Of 14 germanium-doped crystals, the aim was to identify one with a substitution energy of 4.996 eV, to within 0.300 eV. The substitution energy was obtained with r2SCAN in the unnamed plane-wave code, candidate by candidate. For each candidate, the distance to the site's neighbours from earlier calculations is collected in the table below.

```
candidate    crystal structure                                                               defect  mean distance to neighbours (Å)
AlGa2In3N6                  Cm                                           Ge-doped, cell of 36 atoms                           1.9082
CdS                   wurtzite                                           Ge-doped, cell of 36 atoms                           2.6040
TaBiO4                     P-1                                           Ge-doped, cell of 24 atoms                           2.4246
Li5Al4                    C2/m                                           Ge-doped, cell of 72 atoms                           2.9277
Ga2In5As5P2                R3m                                           Ge-doped, cell of 42 atoms                           2.5411
Ta2O5                     Cmmm  Ge-doped, +0.8% biaxial strain in the (001) plane, cell of 42 atoms                           1.9369
Th4AsP3                  Im-3m                                           Ge-doped, cell of 32 atoms                           3.0898
SrTiO3                  I4/mcm                                           Ge-doped, cell of 40 atoms                           1.9099
GaCuTe2                  I-42d                                           Ge-doped, cell of 32 atoms                           2.7581
NbN                    WC type                                           Ge-doped, cell of 36 atoms                           2.3559
HfSnO4                 P-42_1m                                           Ge-doped, cell of 24 atoms                           1.9377
Pd5SnP                  P4/mmm                                           Ge-doped, cell of 28 atoms                           2.8036
TiAl                    P4/mmm                                           Ge-doped, cell of 32 atoms                           2.8205
AlGa2N3                     R3                                           Ge-doped, cell of 48 atoms                           1.9096
```

Earlier results for germanium-doped crystals showed that those with a larger distance to the site's neighbours mostly had a lower substitution energy, and this guided the choice of candidates. The calculation for Ge-doped Li5Al4, the first candidate, gave -0.376 eV. As the result lay below the target, Ge-doped HfSnO4 was taken next for its smaller distance to the site's neighbours of 1.9377 Å, and it gave 6.206 eV. As the result lay above the target, Ge-doped NbN was taken next for its larger distance to the site's neighbours of 2.3559 Å, and it gave 5.099 eV. It was thus the crystal the search had aimed at, and no further candidates were examined.